Target: an effective hole mass of 0.476 mₑ, within 0.010 mₑ. Candidates: 9 crystals of space group Cm that contain nitrogen. Method: LDA in CP2K, one crystal per run.

The minimum direct gaps of the candidates, known from earlier calculations, are as follows:

\begin{tabular}{lr}
\hline
candidate & minimum direct gap (eV) \\
\hline
ScAl3N4 & 3.98 \\
Al3BN4 & 4.22 \\
Ga3AlN4 & 2.52 \\
AlGaBN3 & 2.44 \\
Y2Sc4InN7 & 0.91 \\
ZrGePb2N4 & 2.25 \\
YScGaN3 & 1.81 \\
ScAlGaInN4 & 1.98 \\
Al3In2BN6 & 1.83 \\
\hline
\end{tabular}

Among crystals of space group Cm that contain nitrogen, a larger minimum direct gap has mostly gone with a larger effective hole mass in earlier results, and this guides which candidate to try next.

The calculation for ZrGePb2N4, our first candidate, returns 0.711 mₑ. Since the value is too high, the next choice is ScAlGaInN4, whose minimum direct gap of 1.98 eV is smaller. It yields 0.594 mₑ. A straight line through the last two results suggests a minimum direct gap near 1.71 eV. YScGaN3, at 1.81 eV, is the nearest remaining candidate and yields 0.479 mₑ. This crystal falls within the tolerance of the target, so the search ends with it.